The target is a strain normal to the plane of -0.76 % for BaSrCuO3 (Imm2), within 0.10 %. The corresponding biaxial strain in the (001) plane is located by a sequence of PBE calculations in VASP. The available runs are restricted to -2, -1, +1 and +2 %, and no intermediate settings can be computed.

Starting at -2 %, the calculation returns 1.56 %. The current value is too high. It is known that a crystal that is stretched in a plane usually gets thinner across it. The search therefore moves to +1 %, which yields -0.72 %. The result is within the tolerance, so the search is complete after two runs.